## A target Young's modulus among crystals that contain sulfur

Calculations with MACE-MPA-0 in MACE are made, candidate by candidate, to find which of 14 crystals that contain sulfur reaches a Young's modulus of 93.4 GPa within 3.0 GPa.

Listed below is the volume per atom of every candidate, as known from earlier calculations.

\begin{tabular}{lr}
\hline
candidate & volume per atom (Å³) \\
\hline
Mg3Cd5SeS7 (P3m1) & 25.6 \\
GaCu2BS4 (I-42m) & 16.6 \\
TiMnCu2S4 (I-42m) & 19.6 \\
Pb4Te2SeS (P2/m) & 32.0 \\
AlGaS3 (R-3) & 18.3 \\
Zn3CdTe2SeS (Pmm2) & 27.3 \\
GdAgS2 (R3m) & 26.6 \\
Cs4SeS (R-3m) & 48.5 \\
KMg2InS4 (I-42m) & 25.9 \\
Hf2Si2SO7 (Cm) & 12.6 \\
Mg8TeSe3S4 (P3m1) & 26.0 \\
MgAg2SiS4 (P1) & 22.3 \\
Nb2S5 (I4/mmm) & 35.3 \\
MgZnCd2S4 (P222\_1) & 23.8 \\
\hline
\end{tabular}

Earlier results for crystals that contain sulfur show that those with a larger volume per atom mostly have a lower Young's modulus. For crystals that contain sulfur, this is used to guide the choice. The search starts with Nb2S5, which gives 32.0 GPa. A smaller volume per atom is sought because the last value is too low. The candidate AlGaS3 (18.3 Å³) is taken and gives 62.7 GPa. As the last value lies below the target, Hf2Si2SO7, with a smaller volume per atom of 12.6 Å³, follows. It yields 150.0 GPa. A linear estimate from the last two results places the target at a volume per atom near 16.3 Å³. The closest remaining candidate is GaCu2BS4, at 16.6 Å³, which yields 92.8 GPa. This result is close enough to 93.4 GPa, and the crystal is taken as the one sought. In total, four runs were made.